This search covers 9 films with (11-20) faces. The target is an ionisation energy of 6.29 eV, within 0.07 eV. PBEsol calculations in SIESTA are run for one candidate at a time. Before these calculations, all structures had been relaxed with PBE.

The band gap of each candidate is known from earlier calculations. The values are listed below.

| candidate | crystal structure | film | band gap (eV) |
|---|---|---|---|
| ZnAlInO4(11-20) | R3m | 6.6 Å | 1.7 |
| Ga3AlN4(11-20) | P3m1 | 6.4 Å | 2.0 |
| Ge(11-20) | R-3 | 7.5 Å, H-capped | 1.0 |
| KBrO3(11-20) | R3m | 18.1 Å | 4.0 |
| AlGaAsN(11-20) | R3m | 5.3 Å | 0.5 |
| BN(11-20) | wurtzite | 3.8 Å | 2.1 |
| AlGa2Sb3(11-20) | P3m1 | 8.8 Å | 0.8 |
| Ga5SbAs4(11-20) | R3m | 6.2 Å | 0.3 |
| Cs2PtI3Cl3(11-20) | R3m | 4.0 Å | 1.5 |

Earlier results for films with (11-20) faces show that those with a larger band gap mostly have a higher ionisation energy. This trend guides the choice of candidates. The calculation for Ga5SbAs4(11-20) comes first. It yields 4.90 eV. The target is higher than this result. A candidate with a larger band gap is therefore chosen. BN(11-20), at 2.1 eV, gives 6.27 eV. This matches the target of 6.29 eV within the tolerance. It is the crystal that was sought.